Calculations with WC in GPAW, one candidate at a time, should find which of 12 crystals that contain aluminium has a band gap of 4.47 eV within 0.10 eV.

The table below lists the mean nearest-neighbour distance of every candidate, taken from earlier calculations.

```
candidate  structure  mean nearest-neighbour distance (Å)
YAlAs2        P4/mmm                                 2.77
AlN        rock salt                                 2.03
NbAl5         P6_322                                 2.79
AlBP2           P3m1                                 2.08
LaAl2BiO6     P4/mmm                                 2.04
AlGaBAs3        P3m1                                 2.27
AlGa            Cmcm                                 2.73
AlInSbAs        Pmm2                                 2.58
AlBP2          P-4m2                                 2.11
ZrAlCu2      Heusler                                 2.68
Al2TeS2       I4_1md                                 2.34
AlSn        P6_3/mmc                                 2.66
```

To choose among the candidates, the search uses what earlier results show for crystals that contain aluminium, namely that a larger mean nearest-neighbour distance mostly comes with a smaller band gap.

The search starts with LaAl2BiO6, whose band gap comes out as 2.92 eV.

Too low, so we pick a crystal with a smaller mean nearest-neighbour distance, namely AlN at 2.03 Å. It yields 4.48 eV.

This value meets the target of 4.47 eV, so the search has found its crystal.